**Ionisation energy of films that contain caesium: search for a target value**

Among 8 films that contain caesium, one with an ionisation energy of 3.2 eV (tolerance 0.1 eV) is sought. Each candidate is calculated in turn at the LDA level in GPAW. The crystal structures had been relaxed with PBEsol before these calculations.

Values of band gap for each candidate, from earlier calculations, are listed below.

| candidate | crystal structure | film | band gap (eV) |
|---|---|---|---|
| CsLuS2(11-20) | P6_3/mmc | 9.9 Å | 1.95 |
| Cs2RbKS6(010) | Cm | 7.6 Å | 1.54 |
| CsTlICl(110) | P4mm | 10.2 Å | 2.62 |
| CsKZn2P2(11-20) | – | 8 Å, Cs at the surface | 1.06 |
| CsHgSe(001) | – | 7 Å, Cs at the surface | 0.97 |
| CsKPtC2(11-20) | – | 10 Å, Cs at the surface | 0.88 |
| CsInSe3(010) | P2_1/c | 11.8 Å | 1.50 |
| CsGaSe3(010) | P2_1/c | 12.8 Å | 1.75 |

For films that contain caesium, earlier results indicate that a larger band gap mostly goes with a higher ionisation energy. The next candidate is chosen on this basis. Starting with CsGaSe3(010), the result is 4.5 eV. Since the value is above the target, CsKZn2P2(11-20) is chosen next for its smaller band gap of 1.06 eV. It yields 3.2 eV. With this result the target of 3.2 eV is met. This is the crystal sought.